We searched for the strain along [11-20] under uniaxial stress at which ZnGeO3 (R3c) had a transverse strain of -0.3 %, allowing a deviation of 0.1 %. All runs used PET-OMAD-S in UPET 0.3.1. We could only run calculations at -2, -1, +1 and +2 %, so we limited the search to these settings.

At +2 %, the first calculation gave -0.6 %. We were too low at this stage. Since a crystal that is stretched in one direction usually shrinks across it, we moved to +1 %, on the side that should correct this. That run gave -0.3 %. This met the target of -0.3 % within the tolerance, so we stopped.